**Search among crystals of the CsCl type for a wanted Young's modulus**

Among 8 crystals of the CsCl type, one with a Young's modulus of 60.9 GPa to within 9.0 GPa was sought. Candidates were calculated one at a time with PBEsol in Quantum ESPRESSO.

For reference, the table below lists the volume per atom of all candidates, taken from earlier calculations.

| candidate | volume per atom (Å³) |
|---|---|
| FeCo | 11.0 |
| RbCl | 29.3 |
| BaSr | 54.9 |
| RbI | 41.2 |
| RbBr | 33.4 |
| CaHg | 25.7 |
| TiBe | 12.3 |
| FeRh | 13.1 |

Among crystals of the CsCl type, a larger volume per atom has mostly gone with a lower Young's modulus in earlier results, and the choice of candidates follows this trend.

Calculation starts with RbBr, which gives 24.8 GPa. Below target. Next is RbCl, chosen for its smaller volume per atom (29.3 Å³), with the result 29.1 GPa. Since the value falls short, a candidate with a smaller volume per atom comes next. That is CaHg (25.7 Å³), which gives 60.2 GPa. This matches 60.9 GPa within the tolerance, and the search ends with this crystal.